We calculate the bulk modulus of 10 crystals that contain sulfur with PBEsol in the unnamed plane-wave code, one candidate at a time, until one comes within 3.00 GPa of 64.09 GPa.

Each candidate's volume per atom is known from previous calculations and is listed below.

| candidate | volume per atom (Å³) |
|---|---|
| Zn3InSe3S (P4/mmm) | 19.2 |
| GeSnS2 (R-3m) | 21.3 |
| NaLi2TaSe3S (Cm) | 33.4 |
| La4SeS3 (Pm-3m) | 25.2 |
| Li3VS4 (P-43m) | 25.5 |
| MgHg2S3 (Imm2) | 24.3 |
| ZnCuS2 (P3m1) | 18.0 |
| Cd3Hg3Te3SeS2 (Cm) | 30.1 |
| Al2Au2SeS3 (C2) | 20.8 |
| Zn6SeS5 (P-4m2) | 19.7 |

Previous results for crystals that contain sulfur show bulk modulus mostly decreasing as volume per atom increases, so the candidates are chosen with that in mind.

1. For MgHg2S3, the first candidate, we get 58.97 GPa.
2. We need to go up, so we try GeSnS2, whose volume per atom of 21.3 Å³ is smaller. The calculation gives 65.98 GPa.

That matches 64.09 GPa within the tolerance, so this crystal is the one, found after two runs.